Search among crystals that contain copper for a target transverse speed of sound

Among 13 crystals that contain copper, I searched for one with a transverse speed of sound within 0.1 km/s of 2.8 km/s, calculating the candidates one at a time with MACE-MPA-0 in MACE. The mean atomic mass of each candidate is already known and is listed below.

```
candidate,mean atomic mass (u)
LaYCu2Te2O2 (P4mm),80.3
Y2Fe2Ni6CuPt (P-6m2),75.0
ZnIn4CuO8 (F-43m),51.2
CoCu3 (R-3m),62.4
Ti3Al2Ni2Cu3 (Amm2),50.6
ZrAlCu2 (Heusler),61.3
TiCu2AgMo (I4mm),75.8
La2Cu2Ag (P4/mbm),102.6
Ti3Ta2CuPt4 (P4mm),134.9
Al4CuPt (P4/mmm),61.1
Zn6CuO7 (Imm2),40.6
CuHgTeS (P-4m2),105.9
YNi4Cu (Cmmm),64.5
```

For crystals that contain copper, earlier results indicate that a higher mean atomic mass mostly goes with a smaller value of transverse speed of sound, and I chose the candidates with this in mind.

The first candidate is Ti3Al2Ni2Cu3, and its transverse speed of sound comes out as 3.0 km/s. Too high, so I looked for a higher mean atomic mass and took ZrAlCu2 (61.3 u). The result is 3.0 km/s. That is too high, so I turned next to a crystal with a higher mean atomic mass: Y2Fe2Ni6CuPt, whose mean atomic mass is 75.0 u. It gives 2.8 km/s. This crystal is the one I was looking for.